Let us ask at what biaxial strain in the (001) plane the mean nearest-neighbour distance of V3Co4NiSi4 (Pm) equals 2.317 Å, allowing a tolerance of 0.001 Å. The answer comes from calculations with PBE, made in VASP. Only a discrete set of settings can be examined here, namely -2.4, -1.6, -0.8 and 0 %.

We begin at 0 % and obtain 2.322 Å. The value so far is too high. Since stretching a crystal usually moves its atoms apart, the next setting lies on the side that corrects this, and it is -0.8 %. It gives 2.317 Å. The target of 2.317 Å is thus met within the tolerance, and the search ends.